This entry seeks the biaxial strain in the (100) plane at which SnSiO4 (Cmmm) has a minimum optical phonon frequency of 137.7 cm⁻¹. A deviation of 0.7 cm⁻¹ is accepted. The runs use PBE in VASP. Only the settings -1.6, -0.8, 0, +0.8 and +1.6 % are available for runs.

The search starts at 0 %. The value there is 142.2 cm⁻¹. The target is lower. With one run only, the way to go is unclear. The next run is at -1.6 %. It gives 133.1 cm⁻¹. By a linear estimate, the target lies near -0.79 %. The next run uses -0.8 %, which is nearest. It gives 137.7 cm⁻¹. This is close enough to the target. No further runs are needed.